We want to find the biaxial strain in the (001) plane at which Si2GeC (Pm) has a mean nearest-neighbour distance of 2.0076 Å, give or take 0.0009 Å. The runs use PET-MAD-S 1.6 in UPET. You can choose from -2.25, -1.5, -0.75 and 0 %. Other settings cannot be run.

At 0 %, the first calculation comes out at 2.0260 Å. The result so far is too high. Since stretching a crystal usually moves its atoms apart, the next run moves to -1.5 %, which gives 2.0147 Å.

The last two results, joined by a straight line, point to about -2.44 %. Running at the nearest available setting, -2.25 %, gives 2.0082 Å. The result falls within the tolerance, which completes the search.